Task: find, among 9 crystals with the rock-salt structure, a crystal whose lattice parameter a is 5.76 Å (tolerance 0.08 Å). Method: MACE-MPA-0, program: MACE, one candidate per run.

Known in advance for every candidate: the mean atomic mass.

```
candidate  mean atomic mass (u)
LiC                           9
CsF                          76
LiF                          13
RbF                          52
CdTe                        120
NdS                          88
KF                           29
NdTe                        136
NaF                          21
```

In earlier results for crystals with the rock-salt structure, the mean atomic mass and the lattice parameter a mostly rise together: a higher mean atomic mass, a larger lattice parameter a. This trend guides the search among the candidates.

For CsF, the first candidate, the calculated lattice parameter a is 6.09 Å. The last result is too high, so the next candidate has a lower mean atomic mass: RbF, with 52 u. It gives 5.72 Å. This crystal meets the target 5.76 Å within the tolerance, so it is the one sought. The search ends after two runs.